To establish the biaxial strain in the (001) plane that gives Si2GeN4 (P2_1/m) a mean nearest-neighbour distance of 1.749 Å, within 0.001 Å, a series of PET-OMAD-S+D3(BJ) calculations is run in UPET. Calculations are available only at -0.8, 0, +0.8 and +1.6 %.

A first calculation at 0 % yields 1.743 Å. Stretching a crystal usually moves its atoms apart, as is known. As the value so far is too low, the search continues with +0.8 %, which produces 1.746 Å. A straight line through the last two runs reaches the target at about +1.60 %. The nearest available setting lies at +1.6 %, where the result is 1.749 Å. With this result inside the tolerance, the search is complete after three runs.